## Controlling the ionisation energy of TiO2 (rutile) with the thickness of a film with (100) faces

The question is at which thickness of a film with (100) faces the ionisation energy of TiO2 (rutile) reaches 7.946 eV, within 0.020 eV. I answered it with PBE calculations in Quantum ESPRESSO. Calculations can only be done at 4.6, 7, 9.3 and 11.6 Å.

Starting at 7 Å, the result is 7.751 eV. This falls short of the target. A second run at 11.6 Å is needed to see which way to move, and it gives 7.608 eV. The last change went in the wrong direction, so the next run is at 4.6 Å on the other side. That gives 7.960 eV. This is close enough to 7.946 eV, and the search ends after three runs.